Adjusting the biaxial strain in the (001) plane to give MgSiAs2 (I-42d) a chosen volume per atom

For MgSiAs2 (I-42d), the task is to find the biaxial strain in the (001) plane at which the volume per atom comes to 23.294 Å³, give or take 0.040 Å³. The runs were done with r2SCAN+D3(BJ) in VASP. One thing to be aware of is that the setting cannot be varied freely. Runs are possible at -3, -1.5, 0, +1.5 and +3 % and at no other values.

The first run, at -3 %, gives 22.540 Å³.

The current result is too low, and stretching a crystal usually gives it more volume. Putting those two together, the next setting to try was -1.5 %. It gave 22.791 Å³.

A linear estimate from the last two runs suggests +1.5 %. I ran the nearest available setting, +1.5 %, and got 23.158 Å³.

From the last two runs, a linear estimate gives about +2.6 %. Taking the nearest available setting, +3 %, the result is 23.267 Å³.

That is close enough to 23.294 Å³, so no further runs were needed.